For WO3 (P-42_1m), we look for the biaxial strain in the (001) plane that gives a density of 6.87 g/cm³ (within 0.01 g/cm³). Calculations with PET-OMAD-S in UPET will tell us. The available settings are -1.5, -0.75, 0, +0.75 and +1.5 %. No values in between can be computed here.

First try: +1.5 %. This gives 6.84 g/cm³. So far the value is too low. Since stretching a crystal usually lowers its density, the search moves to 0 %. That run gives 6.91 g/cm³. Draw a straight line through the last two runs. It reaches the target at about +0.86 %. The nearest available setting is +0.75 %. It gives 6.86 g/cm³. This is close enough to the target of 6.87 g/cm³. We stop here.

All runs are collected in the following table. They appear in the order in which they were done.

| strain (%) | density (g/cm³) |
|---|---|
| 1.5 | 6.84 |
| 0 | 6.91 |
| 0.75 | 6.86 |